### Which of the crystals of two elements has the cohesive energy I was after

I wanted to find, among 11 crystals of two elements, one with a cohesive energy of 5.24 eV/atom give or take 0.08 eV/atom. Each candidate was calculated in turn with RPA@HF in VASP 6.6.1. All geometries had been relaxed with r2SCAN+D3(BJ) before I ran these calculations.

Here are the candidates with their known mean atomic mass:

```
candidate          mean atomic mass (u)
SiS2 (CdI2 type)                   30.7
GeS2 (P4_2/nmc)                    45.6
SiO2 (CdI2 type)                   20.0
CS2 (rutile)                       25.4
SO2 (Aea2)                         21.4
SiS2 (P4_2/nmc)                    30.7
GeO2 (CdI2 type)                   34.9
InSe (R3m)                         96.9
SiSe2 (CdI2 type)                  62.0
SiS2 (Ibam)                        30.7
CO2 (rutile)                       14.7
```

In earlier results for crystals of two elements, the ones with a higher mean atomic mass mostly had a lower cohesive energy, which is what I used here.

The first run, on SiS2 (CdI2 type), gives 3.82 eV/atom.

That is too low. The next candidate has a lower mean atomic mass. It is CO2, at 14.7 u, and it gives 5.20 eV/atom.

This crystal is the one I was searching for.